The target is a density of 5.567 g/cm³ for Sc4GeTe7 (P-3m1), with a tolerance of 0.010 g/cm³. We vary the biaxial strain in the (0001) plane and calculate each setting with vdW-DF-cx in SIESTA 5.4.2. The choice is limited to -1.6, -0.8, 0, +0.8 and +1.6 %. Runs at other settings are not possible.

Our starting point is 0 %, which gives 5.454 g/cm³. The result so far is too low, and stretching a crystal usually lowers its density. On that basis the search continues with −1.6 %, which returns 5.571 g/cm³. This is within the tolerance, so the search ends here.